The aim is to find the strain along [110] under uniaxial stress at which the minimum direct gap of AlP (zinc blende) reaches 2.97 eV, within 0.02 eV. This is determined by calculations with PBE in Quantum ESPRESSO 7.5. Calculations are available only at the following settings: 0, +1.2, +2.4 and +3.6 %.

The search begins at +3.6 %, where the result is 2.76 eV.

At the extreme setting used first, the computed value is too low. The remaining settings lie on a single side, and +1.2 % is taken next. It gives 2.98 eV.

This result is within the tolerance, and the search ends after two runs.

Interpolation between the calculated points places the exact value of 2.97 eV at approximately +1.31 %.